Sought here is the pressure at which Ta2Al (P4_2/mnm) attains a mean nearest-neighbour distance of 2.6147 Å, within 0.0020 Å, as calculated with PBEsol in Quantum ESPRESSO 7.5. For this search, the permitted settings are 0, 2.5, 5, 7.5 and 10 GPa and no others.

At 7.5 GPa, the first run gives 2.6030 Å.

Because pressure usually brings the atoms closer together, a value that is too low calls for a move toward 2.5 GPa. The run there gives 2.6257 Å.

According to a straight line through the last two runs, about 4.9 GPa should meet the target. The run at 5 GPa, the closest setting, gives 2.6141 Å.

After three runs, the setting 5 GPa gives 2.6141 Å, which meets the target.